Which of 12 crystals that contain zirconium has a density of states near the Fermi level of 0.958 states/eV per atom, to within 0.040 states/eV per atom? The density of states near the Fermi level is calculated with r2SCAN in GPAW, one candidate at a time. Earlier calculations have provided the volume per atom for every candidate. These are collected in the following table.

| candidate | structure | volume per atom (Å³) |
|---|---|---|
| Zr6In2Ni | P-62m | 21.58 |
| ZrTiMoSi6 | P2 | 14.62 |
| Zr2CS | P6_3/mmc | 15.47 |
| ZrNbWC3 | P3m1 | 11.41 |
| ZrTiSi2Ge2 | C2 | 16.17 |
| ZrTaNb2N4 | P-6m2 | 10.91 |
| ZrTa2C3 | Immm | 11.67 |
| Zr3Sn | Pm-3n | 22.28 |
| Zr2TaNb2N5 | Imm2 | 11.20 |
| ZrWC2 | Pmm2 | 11.84 |
| CaLi2ZrAs4 | P4mm | 19.16 |
| Zr3Au | Pm-3n | 20.90 |

Previous results for crystals that contain zirconium suggest that a larger volume per atom generally accompanies a higher density of states near the Fermi level. The choice of candidate is guided by this.

For the first candidate, ZrTaNb2N4, we obtain a density of states near the Fermi level of 0.230 states/eV per atom. Too low, so a larger volume per atom is wanted. We take CaLi2ZrAs4 (19.16 Å³), which yields 0.316 states/eV per atom. The target has not been reached, and so the next choice is Zr3Sn, with a larger volume per atom (22.28 Å³). This gives 1.315 states/eV per atom. Drawing a straight line through the two most recent results, we expect the target near a volume per atom of 21.17 Å³. The closest remaining candidate is Zr3Au, at 20.90 Å³, which yields 0.975 states/eV per atom. This is the crystal that meets the target of 0.958 states/eV per atom, and we stop after four runs.